Among 11 sheets that contain indium, we look for an ionisation energy of 5.326 eV. Anything within 0.050 eV will do. The ionisation energy comes from PBE+D3(BJ) calculations in VASP, done for one candidate after another.

From earlier calculations, we have the following values of mean nearest-neighbour distance.

| candidate | form | mean nearest-neighbour distance (Å) |
|---|---|---|
| GaIn2Se2S | single layer | 2.5320 |
| In4Se3S | 2 layers | 2.6152 |
| InS | parallel, S over a hollow | 2.5340 |
| InAgI4 | 3 layers | 2.9404 |
| InAgCl4 | 2 layers | 2.5581 |
| In4Te2SeS | 2 layers | 2.6712 |
| ScInS3 | single layer | 2.5099 |
| In2SeS | 4 layers | 2.5982 |
| In3Se2S | single layer | 2.5996 |
| AlInTe3 | single layer | 2.7479 |
| GaIn3Se3S | single layer | 2.5398 |

Among sheets that contain indium, a larger mean nearest-neighbour distance mostly goes with a lower ionisation energy. This guides our choice.

The first candidate is In4Se3S. Its ionisation energy comes out at 5.792 eV.

Too high, so the next pick has a larger mean nearest-neighbour distance. That is AlInTe3, at 2.7479 Å, and it comes out at 4.933 eV.

Fit a straight line to the last two points. The target falls at a mean nearest-neighbour distance of roughly 2.6872 Å. We pick In4Te2SeS (2.6712 Å), the nearest one left. We get 5.313 eV.

This crystal meets the target, 5.326 eV, and we stop after three runs.